At which strain along [0001] under uniaxial stress does the volume per atom of LaYAl2O6 (R32) reach 10.39 Å³, within 0.01 Å³? To answer this I ran calculations with r2SCAN in VASP 6.6.1. The calculations can only be carried out at -2, -1, 0, +1 and +2 %, so the answer is limited to these settings.

The calculation at −1 %, the first of the series, gave 10.46 Å³. It is known that stretching a crystal usually gives it more volume. As the value was too high, the next run used −2 %, and the result was 10.39 Å³. As this is within the tolerance, no further runs were needed. The search took two runs in total.